# Target phonon-limited hole mobility at 300 K of ZnS (zinc blende): scan over pressure

The task was to find the pressure at which the phonon-limited hole mobility at 300 K of ZnS (zinc blende) reached 59.5 cm²/(V s), within 1.0 cm²/(V s). This was answered with calculations using PBEsol in Quantum ESPRESSO. The mobility also draws on other calculations: HSE06 bands from VASP, and GGA electron–phonon couplings from Quantum ESPRESSO. Runs were limited to 0, 2.5, 5, 7.5 and 10 GPa, and the answer was sought among these settings only.

We started at 0 GPa, which gave 47.5 cm²/(V s). The first result, obtained at the end of the available range, was too low. Only one direction was left to search, and 2.5 GPa was tried next. It gave 54.5 cm²/(V s).

A straight line through the last two runs reached the target at about 4.3 GPa. The nearest available setting was 5 GPa, which gave 59.7 cm²/(V s). With this result inside the tolerance, the search was complete after three runs.

The following table records every run, in the sequence in which it was done.

```
pressure (GPa)  hole mobility at 300 K (cm²/(V s))
0                                             47.5
2.5                                           54.5
5                                             59.7
```